Which of these 15 crystals that contain calcium reaches a mean nearest-neighbour distance of 2.995 Å? A miss of up to 0.050 Å is allowed. We compute the mean nearest-neighbour distance of one candidate after another, using SevenNet-l3i5 in SevenNet. For each candidate we already have the mean atomic mass:

| candidate | structure | mean atomic mass (u) |
|---|---|---|
| Ca2TeSeO6 | Pm | 38 |
| CaZrO3 | Imma | 36 |
| SrCa3 | Cu3Au type | 52 |
| Ca3BiN | Pm-3m | 69 |
| CaHf2SnO6 | P4/mmm | 61 |
| CaCuSO | Pmmm | 38 |
| CaTiN2 | P-6m2 | 29 |
| Ba4CaO5 | I4/m | 67 |
| Ca6As2Br3Cl3 | P-4m2 | 53 |
| CaLi2Mn3O8 | R-3m | 25 |
| CaZnCdO3 | P3m1 | 44 |
| Sr2CaMgC4O12 | Pm | 24 |
| Cs2CaSnBr6 | P4/mmm | 90 |
| CaPbH4 | Pmn2_1 | 42 |
| BaCa2As2 | Cmc2_1 | 73 |

For crystals that contain calcium, earlier results link mean atomic mass and mean nearest-neighbour distance. Where the mean atomic mass is higher, the mean nearest-neighbour distance is mostly larger too. That steers the search.

Sr2CaMgC4O12 comes first. Its mean nearest-neighbour distance is 1.521 Å. The value falls short. We choose Ca3BiN next, since its mean atomic mass, 69 u, is higher. It gives 2.663 Å. A higher mean atomic mass should bring the value up. So we try BaCa2As2, at 73 u. The result is 3.024 Å. This is the crystal we were looking for.